The aim is to find, among 13 crystals of three elements, one with a density of 16.302 g/cm³ to within 0.200 g/cm³. Each candidate is calculated in turn with MACE-MPA-0 in MACE. The known mean atomic mass of all candidates is listed in the following table.

| candidate | mean atomic mass (u) |
|---|---|
| LaAlSi (I4_1md) | 64.66 |
| Ti3TaC4 (Pm-3m) | 46.57 |
| SiSn3O8 (P2) | 42.68 |
| Al5Ga3N8 (Cm) | 28.51 |
| Zn3PbS4 (P3m1) | 66.45 |
| HfSi3C4 (P-4m2) | 38.85 |
| Ce2CuS4 (I4/mmm) | 67.43 |
| La3ScO6 (R3) | 55.77 |
| Pt5SiSb (P4/mmm) | 160.75 |
| GdCo2Si2 (I4/mmm) | 66.26 |
| HfSiO (P4/nmm) | 74.19 |
| Si3Sn2C5 (Cm) | 38.17 |
| ZrHfNi6 (P-6m2) | 77.73 |

In earlier results for crystals of three elements, the mean atomic mass and the density mostly rose together, with a higher mean atomic mass matching a higher density. This informs which candidate comes next. The first result, for Zn3PbS4, is 4.746 g/cm³. The value is short of the target, so we pick Pt5SiSb, whose mean atomic mass is higher at 160.75 u. The calculation gives 16.270 g/cm³. The result is close enough to 16.302 g/cm³, and this crystal completes the search.